Target: a minimum direct gap of 2.94 eV, within 0.30 eV, among 16 crystals that contain fluorine. Candidates were calculated one by one with PBEsol in Quantum ESPRESSO. Known values of the mean atomic mass for the candidates are as follows.

| candidate | mean atomic mass (u) |
|---|---|
| NaZn2TlF6 (Pmm2) | 47.21 |
| RbZnF3 (cubic perovskite) | 41.57 |
| Na2PtF6 (P-3m1) | 39.45 |
| K2PdF4 (P4/mmm) | 37.23 |
| SnF2 (fluorite) | 52.24 |
| YTeF (P4/nmm) | 78.50 |
| AlF3 (ReO3 type) | 20.99 |
| BaSrBr2F2 (R-3m) | 70.46 |
| CsKNiF6 (F-43m) | 38.30 |
| K2MgCl2F2 (I4/mmm) | 30.20 |
| LiF (wurtzite) | 12.97 |
| LiF (rock salt) | 12.97 |
| CaF2 (Pmc2_1) | 26.02 |
| LiHF2 (R-3m) | 11.49 |
| SrAgCO3F (P-6m2) | 39.21 |
| CsKF2 (P4/mmm) | 52.50 |

Among earlier results for crystals that contain fluorine, those with a higher mean atomic mass mostly have a smaller minimum direct gap, which guides the choice here.

1. For LiF (wurtzite), the first candidate, the minimum direct gap is 7.59 eV.
2. That is too high, so next is a crystal with a higher mean atomic mass: NaZn2TlF6, at 47.21 u. It gives 4.30 eV.
3. The result is above the target, so we moved to SnF2, whose mean atomic mass is higher at 52.24 u. It gives 3.34 eV.
4. The last two results, taken on a straight line, point to a mean atomic mass near 54.34 u. Next is CsKF2, closest at 52.50 u. It gives 5.19 eV.
5. The rule of thumb fails for CsKF2, whose result moved away from the target. Clearly the mean atomic mass is not the whole story, and the search continues. A candidate with a higher mean atomic mass should bring the value down. The next one is BaSrBr2F2, whose mean atomic mass is 70.46 u, and it gives 3.06 eV.

So this is the one, and the search is complete after five runs.